**Search over the uniaxial strain along z for a target minimum direct gap of SiC (wurtzite)**

This search looked for the uniaxial strain along z that gave SiC (wurtzite) a minimum direct gap of 3.96 eV, within 0.01 eV. The minimum direct gap was calculated with LDA, using the unnamed plane-wave code. Because runs were possible at 0, +0.6, +1.2, +1.8 and +2.4 % only, the search was restricted to this set of settings.

At +1.8 %, the first calculation gave 4.03 eV. The value was above the target. Since one run could not show the direction, a second run was made at +1.2 %, which gave 3.99 eV. From a straight line through the two most recent runs, the target lay at about +0.75 %. The next run was made at +0.6 %, the nearest available setting, and gave 3.96 eV. This result was close enough to the target of 3.96 eV, and the search was stopped after three runs.

The table below gives every run that was made, in the order in which it was done.

| strain (%) | minimum direct gap (eV) |
|---|---|
| 1.8 | 4.03 |
| 1.2 | 3.99 |
| 0.6 | 3.96 |